The question is which biaxial strain in the (001) plane brings the mean nearest-neighbour distance of Si (diamond) to 2.353 Å, within 0.001 Å. Calculations with PET-OMAD-S in UPET answer it. Runs are possible only at -2.25, -1.5, -0.75 and 0 %.

The first run, at −0.75 %, gives 2.346 Å.

So far the result is too low. Since stretching a crystal usually moves its atoms apart, the next setting is 0 %. It gave 2.353 Å.

The value falls inside the tolerance. The search took two runs in all.